We are looking for a crystal with a density of 8.556 g/cm³, give or take 0.300 g/cm³, among 10 crystals that contain cobalt. Each candidate is calculated in turn with PBEsol, using VASP 6.6.1.

Each candidate's mean atomic mass is already on hand and is given in the table below.

| candidate | structure | mean atomic mass (u) |
|---|---|---|
| Al3CoIr4 | P3m1 | 113.59 |
| Co3Cu | I4/mmm | 60.09 |
| Fe2CoAg | Pmmm | 69.62 |
| Hf3Zn2Ga3Co | P-6 | 103.81 |
| MnCoS | P-43m | 48.64 |
| Co2NiPbO4 | P2/m | 55.97 |
| Al3CoNiRu | P3m1 | 49.94 |
| Mg4CdCoO6 | P-3m1 | 30.38 |
| CoNiCu2 | Pmmm | 61.18 |
| FeCoNiPt | Imm2 | 92.14 |

Previous results suggest that, for crystals that contain cobalt, the density is mostly higher where the mean atomic mass is higher. Candidates are picked with this in mind.

1. Starting with Al3CoNiRu: 6.864 g/cm³.
2. Since that is too low, Fe2CoAg is run next for its higher mean atomic mass (69.62 u). It gives 9.214 g/cm³.
3. By a linear estimate the target sits at a mean atomic mass of about 64.11 u, so the next candidate is CoNiCu2, with 61.18 u, the nearest of those left. Result: 9.349 g/cm³.
4. Against expectation, CoNiCu2 lands further from the target. Mean atomic mass is evidently not the only factor, and the search continues. As the result is above the target, the next candidate should have a lower mean atomic mass. Co2NiPbO4, at 55.97 u, comes out at 8.604 g/cm³.

That matches the target of 8.556 g/cm³. Search closed after four runs.